The aim is to find the strain along [001] under uniaxial stress at which the mean nearest-neighbour distance of Ti4PtSi3 (Pm) comes to 2.533 Å, within 0.001 Å. Calculations with SevenNet-l3i5 in SevenNet are used for this. Only the settings -3, -1.5, 0, +1.5 and +3 % are available for runs.

At 0 %, the first calculation yields 2.528 Å. Since the result lies below the target and the direction is not yet known, a second run is made at -1.5 %, giving 2.530 Å. A linear estimate through the two latest runs gives about -3.8 %. The run at the nearest setting, -3 %, yields 2.534 Å. This agrees with the target of 2.533 Å within the tolerance. The search stops.